The question here is what biaxial strain in the (001) plane brings the band gap of ZrO2 (P4_2/nmc) to 4.735 eV, within 0.005 eV. Runs with r2SCAN in Quantum ESPRESSO 7.5 are used to find it. The crystal structures had been relaxed with PBEsol before these calculations were made. Within this data set, results can only be looked up at -1.5, -1, -0.5 and 0 %.

At 0 %, the first calculation gives 4.664 eV.

The first run used a setting at one end of the available range, and its value came out too low. Only settings on one side of it remain, so the next run uses −1 %. It gives 4.732 eV. This is within the tolerance, so the search ends at −1 % with 4.732 eV, after two runs in total.